The goal is the biaxial strain in the (001) plane at which NaAlSi (P4/nmm) has a maximum zone-centre phonon frequency without LO shift of 387 cm⁻¹, to within 1 cm⁻¹. Each run uses PBEsol in VASP. The available settings are 0, +0.75, +1.5 and +2.25 %. No others can be computed.

The first run, at 0 %, gives 400 cm⁻¹.

The value from the first run is too high. That run used an extreme setting, so every remaining setting lies on one side. We try +1.5 % next and get 387 cm⁻¹. The target is 387 cm⁻¹, and this result lies within the tolerance. We stop here.